**Identifying, among crystals of space group I-4, a crystal of given minimum direct gap**

Among 8 crystals of space group I-4, one with a minimum direct gap of 0.46 eV to within 0.09 eV is sought. Candidates are calculated one after another, using HSE06 in the unnamed plane-wave code. The crystal structures had been relaxed beforehand with r2SCAN. The mean atomic mass of each candidate is already known and is listed below.

```
candidate   mean atomic mass (u)
BeAu2SnS4                   81.2
Ga2CuAuS4                   66.0
MgCdSn2P4                   62.3
GaAgSnS4                    60.6
AlGaCu2S4                   44.0
AgSiBO4                     30.1
MgCdGe2P4                   50.7
Cd2GeSnAs4                  89.5
```

Earlier results show that for crystals of space group I-4 the minimum direct gap is mostly smaller when the mean atomic mass is higher. The choice of candidates follows this trend.

The search begins with MgCdSn2P4, which gives 1.67 eV. The result is too high. The next candidate therefore has a higher mean atomic mass: BeAu2SnS4, at 81.2 u, which gives 0.94 eV. The last two results, taken on a straight line, reach the target at a mean atomic mass of approximately 93.6 u. The candidate closest to this value is Cd2GeSnAs4 (89.5 u), for which the result is 0.34 eV. With a target of 0.46 eV, the search yields no match after three runs. The results and the guiding rule indicate a mean atomic mass between 81.2 u and 89.5 u for the wanted crystal, but the untried candidates all lie outside this interval. The result nearest to it was that of Cd2GeSnAs4, 0.34 eV.